# Locating a prescribed longitudinal speed of sound within crystals of space group R3m

Target: a longitudinal speed of sound of 6.40 km/s, within 0.10 km/s. Candidates: 10 crystals of space group R3m. Method: PET-MAD-S 1.6 in UPET, one candidate per run. Known values of the volume per atom, from previous calculations, for all candidates:

| candidate | volume per atom (Å³) |
|---|---|
| Zr4Te3SeS4 | 27.865 |
| Al5Sb3P2 | 25.730 |
| MgSnN2 | 14.109 |
| NbVSiC | 12.758 |
| TaNb3VN5 | 10.383 |
| Sn4Se7S | 26.578 |
| Mg4CdSe5 | 26.866 |
| TiTa2NbC4 | 10.923 |
| Al2Ga2Sb3As | 27.514 |
| AlCuSeS | 20.070 |

The choice of the next candidate follows a trend from earlier results for crystals of space group R3m: where the volume per atom is larger, the longitudinal speed of sound is mostly lower.

1. Run 1: NbVSiC, with a longitudinal speed of sound of 7.27 km/s.
2. The value is too high. The candidate AlCuSeS has a larger volume per atom, 20.070 Å³, and its result is 4.86 km/s.
3. Linear estimate from the last two results: a volume per atom of about 15.398 Å³. The closest remaining candidate is MgSnN2, at 14.109 Å³. Result: 6.47 km/s.

The search ends with this crystal.